Which of 12 crystals of three elements gives a band gap of 1.087 eV? We accept results within 0.100 eV. Calculations use LAK in VASP 6.6.1, one candidate at a time. Structure relaxation was done separately, with HSE06.

For all candidates, the mean atomic mass is known in advance:

```
candidate,structure,mean atomic mass (u)
NbAlO4,C2/m,30.65
SrTiO3,I4/mcm,36.70
MgSiP2,I-42d,28.58
BaGa2O4,P6_322,48.68
Sc2AlN3,C2/c,26.49
LiNbSe3,R3c,67.35
TiSi3O8,P3m1,21.68
Pb7Se2S5,C2/m,126.33
Al2BAs3,Imm2,48.26
MgGeAs2,I-42d,61.69
AlBN2,R3m,16.45
BiFeO3,R3c,62.56
```

Among crystals of three elements, a higher mean atomic mass mostly goes with a smaller band gap. This comes from earlier results. It helps us pick the next candidate. For Al2BAs3, the first candidate, we get 1.343 eV. Above target. The next choice is BaGa2O4, with a higher mean atomic mass of 48.68 u. Its result is 3.679 eV. The result for BaGa2O4 moved away from the target, against the rule of thumb. So the mean atomic mass is not all that matters. Since the value is too high, we look for a higher mean atomic mass. Pb7Se2S5 has 126.33 u. It gives 1.042 eV. The result is close enough to the target. So this crystal is the one we wanted.